## Locating a crystal with a specified shear modulus among crystals that contain boron

This workflow searches 11 crystals that contain boron for a shear modulus of 86.0 GPa, accepting results within 2.0 GPa. Each candidate is calculated in turn with PET-OMAD-S+D3(BJ) in UPET. The volume per atom of each candidate is known from earlier calculations and is listed below.

| candidate | structure | volume per atom (Å³) |
|---|---|---|
| GaB2Sb2As | Imm2 | 18.66 |
| AlB3P4 | P-43m | 13.38 |
| AlGaB2P4 | P-42m | 15.18 |
| AlB3P4 | P-4m2 | 13.13 |
| Al2In4B2Sb3As5 | P1 | 23.94 |
| Al2BSb2As | I-4m2 | 22.43 |
| Al2BSbAs2 | I-4m2 | 20.76 |
| AlB5P3N3 | Cm | 11.67 |
| AlB3Sb3As | R3m | 18.76 |
| AlBAsN | R3m | 12.09 |
| Al2In4B2Sb3As5 | Pm | 23.98 |

In earlier results for crystals that contain boron, crystals whose volume per atom is larger mostly have a shear modulus that is lower. This trend steers the search.

The calculation for AlBAsN, the first candidate, yields a shear modulus of 89.8 GPa. The result lies above the target. We therefore move to a larger volume per atom and try AlB3P4 (P-4m2) (13.13 Å³), which gives 86.3 GPa. As this falls within the tolerance, the search ends with this crystal after two runs.